Ge2CO6 (C222): finding the pressure that gives a chosen band gap

We seek the pressure at which the band gap of Ge2CO6 (C222) comes to 3.378 eV, within 0.020 eV. Each run is a calculation with AM05 in VASP. The available runs are limited to 0, 2.5, 5 and 7.5 GPa.

The search starts at 0 GPa, where the value is 3.134 eV. With the first run at the edge of the range and its value too low, one side of the range is closed. The next run is at 2.5 GPa. Its value is 3.280 eV. By a linear estimate, the target lies at about 4.2 GPa. The closest setting we can use is 5 GPa, which gives 3.385 eV. With this result the target is met within the tolerance. In total the search took three runs.

The runs discussed so far are summarised in the table below, in the sequence in which they were performed.

| pressure (GPa) | band gap (eV) |
|---|---|
| 0 | 3.134 |
| 2.5 | 3.280 |
| 5 | 3.385 |